Which of 11 crystals of three elements has a maximum zone-centre phonon frequency without LO shift of 243 cm⁻¹, within 20 cm⁻¹? The maximum zone-centre phonon frequency without LO shift is calculated with PBEsol in Quantum ESPRESSO for one candidate at a time.

The table below lists the volume per atom of every candidate, taken from earlier calculations.

```
candidate  structure  volume per atom (Å³)
LiIO4         I4_1/a                12.105
YRh3C          Pm-3m                14.020
ZrAl2Ru        F-43m                15.654
ZnCdTe2          R3m                31.070
MgSiN2        Pna2_1                10.667
MgHg2Te3       I-4m2                34.287
MgAlIr2      Heusler                13.814
GaAlP2         P-4m2                20.257
CsAu3Se2       P-3m1                29.414
CsPbBr3       I4/mcm                39.192
TaCu2Ir       P4/mmm                13.677
```

Among crystals of three elements, a larger volume per atom mostly goes with a smaller value of maximum zone-centre phonon frequency without LO shift, according to earlier results. The search makes use of this.

The calculation for ZnCdTe2, taken first, yields 178 cm⁻¹.

Too low a value calls for a smaller volume per atom, so CsAu3Se2 (29.414 Å³) follows. It gives 247 cm⁻¹.

With this result the search for a crystal matching 243 cm⁻¹ is complete.